At what pressure does SnPbBi2O6 (R32) reach a lattice parameter a of 6.073 Å, to within 0.002 Å? To find out, we run PET-OMAD-S calculations in UPET at several settings. The set of settings that can be run is fixed to 0, 2.5, 5 and 7.5 GPa.

To begin, we calculate at 7.5 GPa. The result is 6.052 Å.

So far the value is too low, and pressure usually shortens the lattice parameters. That points to 2.5 GPa as the next setting, and it gives 6.074 Å.

This meets the target within the tolerance. The search took two runs in total.

An interpolation between the calculated points puts exactly 6.073 Å at around 2.73 GPa.